## Screening crystals of three elements by band gap

Here, 13 crystals of three elements are candidates. One of them should have a band gap of 2.00 eV, within 0.30 eV. The candidates are calculated one by one with GLLB-SC, using GPAW 26.7.0. The crystal structures were relaxed beforehand with PBEsol. This is a different method. The mean atomic mass is already known for each candidate. It is listed below.

```json
[
  {"candidate": "Mg2P2O7", "structure": "C2/m", "mean atomic mass (u)": 20.2},
  {"candidate": "ZrTi3O8", "structure": "C222", "mean atomic mass (u)": 30.2},
  {"candidate": "HfSiO4", "structure": "P2", "mean atomic mass (u)": 45.1},
  {"candidate": "Cs2PtCl6", "structure": "Fm-3m", "mean atomic mass (u)": 74.8},
  {"candidate": "ZnIn2O4", "structure": "spinel", "mean atomic mass (u)": 51.3},
  {"candidate": "Li3AgCl4", "structure": "Pm-3m", "mean atomic mass (u)": 33.8},
  {"candidate": "GaAlN2", "structure": "Cm", "mean atomic mass (u)": 31.2},
  {"candidate": "HfGeO4", "structure": "I4_1/a", "mean atomic mass (u)": 52.5},
  {"candidate": "W3MoO12", "structure": "P4mm", "mean atomic mass (u)": 52.5},
  {"candidate": "KAgO2", "structure": "Cmcm", "mean atomic mass (u)": 44.7},
  {"candidate": "Hg6Si2O7", "structure": "C2/m", "mean atomic mass (u)": 91.4},
  {"candidate": "SnPBr", "structure": "Cm", "mean atomic mass (u)": 76.5},
  {"candidate": "MgZnSe2", "structure": "P-4m2", "mean atomic mass (u)": 61.9}
]
```

The choice is guided by earlier results for crystals of three elements. In these, a higher mean atomic mass mostly went with a smaller band gap.

A first calculation is made for HfGeO4. It gives 7.02 eV.

Too high a value is found. Next comes Hg6Si2O7, whose mean atomic mass is higher, at 91.4 u. The result is 2.26 eV.

This crystal is accordingly the one looked for, and no further crystals are examined.